**Tuning the band gap of AlP (wurtzite) by strain along [1-100] under uniaxial stress**

To find the strain along [1-100] under uniaxial stress at which AlP (wurtzite) had a band gap of 1.752 eV, within 0.010 eV, a series of WC calculations was run in FLEUR. Relaxation of the crystal structures had been carried out beforehand with PBE. The calculations were restricted to the settings 0, +1, +2 and +3 %, and no other values were accessible.

The first value obtained, at 0 %, was 1.851 eV. At the outermost setting the value was too high. This left the settings on one side only, and of these +2 % was taken next. It gave 1.667 eV. A linear estimate from the last two runs put the target at about +1.1 %, so the next run was made at the nearest available setting, +1 %. It gave 1.758 eV. The search was therefore finished, having reached 1.752 eV within the tolerance.